## Tuning the density of Mo4SiGe7 (Pm) by biaxial strain in the (001) plane

Find the biaxial strain in the (001) plane at which Mo4SiGe7 (Pm) has a density of 8.131 g/cm³, within 0.030 g/cm³. The runs use PBEsol in GPAW 26.7.0. The available settings are limited to 0, +1.5, +3 and +4.5 %.

Start at 0 %: the result is 8.327 g/cm³. So far the result is too high, and stretching a crystal usually lowers its density. This points to +1.5 %, which gives 8.144 g/cm³. This matches 8.131 g/cm³ within the tolerance, which ends the search.